Biaxial strain in the (100) plane needed for the target minimum direct gap of B3BiO6 (C2)

We look for the biaxial strain in the (100) plane at which B3BiO6 (C2) has a minimum direct gap of 4.179 eV, within 0.008 eV. All runs use PBE in the unnamed code. Only the settings 0, +0.75, +1.5 and +2.25 % are available for runs.

The first run, at 0 %, gives 4.253 eV. Since the first run, at an extreme setting, came out too high, settings on only one side are left. Next: +0.75 %, giving 4.225 eV. The last two runs, joined by a straight line, point to about +1.98 %. The nearest setting available is +2.25 %, which gives 4.154 eV. A straight line through the last two results meets the target at about +1.72 %, so we run at the nearest available setting, +1.5 %, and get 4.193 eV. Neither +1.5 % nor +2.25 %, adjacent among the available settings, comes within tolerance of the target, although 4.179 eV lies between their results. The nearer one is +1.5 % (4.193 eV). Interpolating linearly, the target would be reached at about +1.77 %.

All runs described above, in the order made:

| strain (%) | minimum direct gap (eV) |
|---|---|
| 0 | 4.253 |
| 0.75 | 4.225 |
| 2.25 | 4.154 |
| 1.5 | 4.193 |